# Identifying a crystal with a specified defect formation energy among oxygen vacancies

The aim was to find which of 9 oxygen vacancies has a defect formation energy of 6.491 eV, within 0.200 eV. Candidates were calculated one after another using PBEsol in VASP. The outward shift of the neighbours of each candidate is known from earlier calculations and is listed below.

| candidate | crystal structure | defect | mean outward shift of neighbours (Å) |
|---|---|---|---|
| ZrTiPb2O6 | Pmm2 | O vacancy (next to 2 Zr), cell of 29 atoms | 0.022 |
| SiO2 | P6_322 | O vacancy (site 2 of 2), cell of 35 atoms | -0.361 |
| HfTiSi2O8 | P3 | O vacancy (site 4 of 4), cell of 35 atoms | -0.286 |
| Ba3Zr2HfO9 | Cmmm | O vacancy (site 1 of 4), cell of 29 atoms | 0.022 |
| Mg2SiO4 | spinel | O vacancy, cell of 27 atoms | -0.092 |
| MgScGaO4 | Imma | O vacancy (next to 2 Ga, 1 Mg and 1 Sc), cell of 27 atoms | -0.011 |
| Li2MnSiO4 | I-42m | O vacancy (site 2 of 2), cell of 31 atoms | -0.140 |
| Ba2LaTaO6 | C2/m | O vacancy (4-fold site), cell of 29 atoms | 0.024 |
| BaO2 | I4/mmm | O vacancy, cell of 23 atoms | -0.440 |

For oxygen vacancies, earlier results indicate that the defect formation energy is mostly higher where the outward shift of the neighbours is larger. The choice of candidates follows this trend.

1. The first calculation, for the O vacancy in SiO2, gave 1.078 eV.
2. To raise the result, the next candidate needed a larger outward shift of the neighbours. The O vacancy in Mg2SiO4, with -0.092 Å, gave 6.400 eV.

It is therefore the crystal that was looked for. The search required two runs.